This memo describes a search among 12 crystals of three elements for one with a minimum direct gap of 4.832 eV, within 0.200 eV. Candidates are calculated one by one with r2SCAN in the unnamed code.

The table below lists the known mean atomic mass for each candidate.

```
candidate   structure  mean atomic mass (u)
SiGe5P8            Cc                  45.6
GaAlN2         P4/mmm                  31.2
ZnHgSe2            Cm                 106.0
Ba3Y2O6        I4/mmm                  62.3
Zn3CdS4          P3m1                  54.6
ZrSiO4         I4_1/a                  30.6
Al4SbP3            Cm                  40.3
Ca3GeS           Imma                  45.0
Rb2PbO2    P2_12_12_1                  82.0
GaIn2As3        I-4m2                  87.4
Na5AgTe3        P-62m                  67.3
MgZrO3            R-3                  32.7
```

Earlier results for crystals of three elements show that those with a higher mean atomic mass mostly have a smaller minimum direct gap. This guides the choice of the next candidate. The initial candidate is Ca3GeS, which gives 0.912 eV. With the result too low, a candidate with a lower mean atomic mass is selected, namely ZrSiO4 at 30.6 u. It yields 4.832 eV. The crystal sought has thus been found after two runs.